Target: a mean nearest-neighbour distance of 2.554 Å for MgCdSeS (Pmm2), tolerance 0.003 Å. Variable: share of Se replaced by Te. Calculations: PBEsol in the unnamed code. The accessible settings are limited to 0, 25, 50, 75 and 100 %.

The search starts at 0 %, which gives 2.505 Å. First run at an extreme setting: value too low. Remaining settings are all on one side. Next run: 50 %, result 2.540 Å. A straight line through the last two runs reaches the target at about 70 %. The nearest available setting is 75 %, which gives 2.554 Å. This is within tolerance of the target, and the search ends.

Runs described above, in the order in which they were made:

```
share replaced (%)  mean nearest-neighbour distance (Å)
0                                                 2.505
50                                                2.540
75                                                2.554
```